## Finding the pressure that gives HfO2 (rutile) a chosen lattice parameter a

For HfO2 (rutile), we search for the pressure that brings the lattice parameter a to 4.8360 Å, accepting any result within 0.0050 Å. All runs use PBE in VASP. Runs are available at 0, 3, 6 and 12 GPa and at no other settings.

We begin at 0 GPa and obtain 4.8595 Å.

The value obtained so far is too high. Since pressure usually shortens the lattice parameters, the next run uses 3 GPa, which gives 4.8328 Å. The run at 3 GPa gives 4.8328 Å, which meets the target of 4.8360 Å. The search took two runs.